My aim was a crystal with a density of states near the Fermi level of 0.23 states/eV per atom, within 0.02 states/eV per atom, chosen from 12 crystals that contain platinum. I calculated each candidate's density of states near the Fermi level in turn with HSE06 in the unnamed code.

For every candidate, the mean atomic mass is already known:

\begin{tabular}{lr}
\hline
candidate & mean atomic mass (u) \\
\hline
CdPt3 (Cu3Au type) & 174.4 \\
Pt2Si (I4/mmm) & 139.4 \\
AgPt3 (Cu3Au type) & 173.3 \\
Pt4GeTe5 (R-3m) & 149.1 \\
Al3Pt (P6\_3/mmc) & 69.0 \\
PtSi2 (fluorite) & 83.8 \\
Ta3Pt (Pm-3n) & 184.5 \\
PtRu (P4/nmm) & 148.1 \\
CuPt (P4/mmm) & 129.3 \\
NiPtGe2 (Pmc2\_1) & 99.8 \\
AgPt2 (I4/mmm) & 166.0 \\
Sr2CdPt (R3m) & 120.7 \\
\hline
\end{tabular}

In earlier results for crystals that contain platinum, a higher mean atomic mass is mostly paired with a higher density of states near the Fermi level. I used that pattern to decide which candidate to try. The first candidate is PtRu, and its density of states near the Fermi level comes out as 0.57 states/eV per atom. The value is too high, so the next candidate has a lower mean atomic mass: NiPtGe2, at 99.8 u, giving 0.19 states/eV per atom. The result is below the target, so I picked Sr2CdPt, whose mean atomic mass is higher at 120.7 u. It gives 0.52 states/eV per atom. The window I ended up with runs from 99.8 u to 120.7 u. That is where the mean atomic mass of the crystal I wanted ought to fall, given the rule I followed and the numbers from three runs. But none of the candidates I had yet to try has a mean atomic mass inside it. The closest was NiPtGe2, at 0.19 states/eV per atom.